### The share of In replaced by Ga that gives InN (wurtzite) a chosen band gap

At what share of In replaced by Ga does the band gap of InN (wurtzite) come to 1.468 eV, within a tolerance of 0.100 eV? Calculations with PBE in GPAW are used to find out. The crystal structures used here had been relaxed beforehand with PBEsol. Calculations for this entry are available only at 0, 50, 83.3 and 100 %.

The first run, at 0 %, gives 0.000 eV.

The opening run sat at the end of the available range and fell short of the target. Only one direction is left to try, so 83.3 % follows, with a result of 1.502 eV.

With this the result falls inside the tolerance, so no further runs are needed.